## Search over biaxial strain in the (001) plane for a set mean nearest-neighbour distance in CuSn3O4 (P4mm)

Target: a mean nearest-neighbour distance of 2.173 Å for CuSn3O4 (P4mm), within 0.002 Å. The setting varied is biaxial strain in the (001) plane, and each run uses vdW-DF-cx in SIESTA 5.4.2. The choice of setting is confined to 0, +1, +2 and +3 %.

Starting at +3 % gives 2.186 Å.
Current value: too high. As stretching a crystal usually moves its atoms apart, the search turns to +2 %, which returns 2.174 Å.
That meets the target of 2.173 Å within the tolerance, and the search stops after two runs.